**Mg4SiSnO8 (F-43m): solving for the share of Mg replaced by Zn that yields a given band gap**

At what share of Mg replaced by Zn does Mg4SiSnO8 (F-43m) reach a band gap of 4.233 eV, to within 0.090 eV? To find out, we run HSE06 calculations in VASP 6.6.1 at several settings. The structures used here were relaxed beforehand with r2SCAN. Only the following settings are available for runs: 0, 25, 50, 75 and 100 %.

At 75 %, the first calculation comes out at 3.481 eV.

Since the result falls short and a single run shows no direction, we check 50 % as well. There the value is 3.799 eV.

From the last two runs, a linear estimate lands at about 16 %. The closest setting we have is 25 %. There the value is 4.190 eV.

This is within the tolerance of the target, so the search stops here.